Band gap screening of crystals that contain gallium

Among 15 crystals that contain gallium, we look for one whose band gap equals 0.734 eV within 0.100 eV. VASP 6.6.1 calculates the band gap at the SCAN level for one candidate at a time. The crystal structures come from an earlier relaxation with r2SCAN. Below, the table shows the mean atomic mass already available for all candidates.

```
candidate     structure  mean atomic mass (u)
GaInCuO4            R3m                 44.58
ScGaCu2O4          Imm2                 38.22
AlGa2InS6            R3                 47.36
ScAl2GaN4          P2/m                 28.08
Al2Ga3In2BP8         Pm                 46.96
GaInTeSe           Ima2                 97.78
Ga8GeSnO16          P-1                 38.66
Ga3AlN4              Cm                 36.52
AlGaCu2Se2S2         C2                 55.73
GaAgHg2Te4        I-42m                136.15
GaFeCo2         Heusler                 60.86
Al4GaSb5           Imm2                 78.65
AlGaCu2Se2O2         C2                 51.72
GaInS2           I4/mcm                 62.17
AlGa2As2N         I-4m2                 55.05
```

Within crystals that contain gallium, a higher mean atomic mass mostly means a smaller band gap, as earlier results show. This trend steers the selection.

1. The first candidate is Ga3AlN4, with a band gap of 2.780 eV.
2. That is too high, so the next candidate has a higher mean atomic mass: Al4GaSb5, at 78.65 u. It gives 1.096 eV.
3. A linear estimate places the target at about 87.71 u in mean atomic mass, so we run GaInTeSe, whose mean atomic mass of 97.78 u is nearest. The result is 0.689 eV.

That result matches the target within the tolerance, and this crystal is the one the search looks for.